Calculations with r2SCAN+D3(BJ) in VASP are used to search 14 crystals that contain germanium for a bulk modulus of 127.49 GPa, within 4.00 GPa. One candidate is calculated at a time.

The candidates and their mean nearest-neighbour distance, as obtained in earlier calculations, are listed in the table below.

```
candidate   structure  mean nearest-neighbour distance (Å)
La2GeCl2         R-3m                                 2.97
Si4GeSnC2         I-4                                 2.07
La2GeI2          R-3m                                 3.17
SiGe3S8         I-42m                                 2.19
K2GeF6          P-3m1                                 2.03
GeBiTe3         P-31m                                 2.67
GeSeS            P3m1                                 2.47
GaInGe2Te6       P312                                 2.61
SiGeS4         I4_1/a                                 2.16
SiGeBi2Te6       P31m                                 2.63
AlGePS           P3m1                                 2.32
GeS2         P4_2/nmc                                 2.24
Si2GeC          I-42d                                 2.04
Si3GeS8         I-42m                                 2.15
```

The selection relies on a trend seen in earlier results for crystals that contain germanium: those with a larger mean nearest-neighbour distance mostly have a lower bulk modulus.

1. The first candidate is Si2GeC, whose bulk modulus comes out as 140.29 GPa.
2. With the result too high, a candidate with a larger mean nearest-neighbour distance is selected, namely SiGeS4 at 2.16 Å. It yields 35.42 GPa.
3. To raise the result, the next crystal has a smaller mean nearest-neighbour distance: Si4GeSnC2, at 2.07 Å. Its calculation gives 126.10 GPa.

The search is therefore complete, with this crystal as the result after three runs.